Finding the right pressure for a chosen volume per atom in Ni2SiGe (Heusler)

Calculations with SCAN, run in VASP 6.6.1, are used here to find the pressure that brings the volume per atom of Ni2SiGe (Heusler) to 11.35 Å³ within 0.03 Å³. Here the choice is restricted: a run can be set up at 0, 4, 8 and 12 GPa, but nowhere else.

The search opens at 0 GPa, with a result of 11.60 Å³.

The result so far is too high, and physics points the way: pressure lowers the volume per atom. Moving accordingly to 4 GPa gives 11.35 Å³. With that, the target of 11.35 Å³ is met within the tolerance after two runs.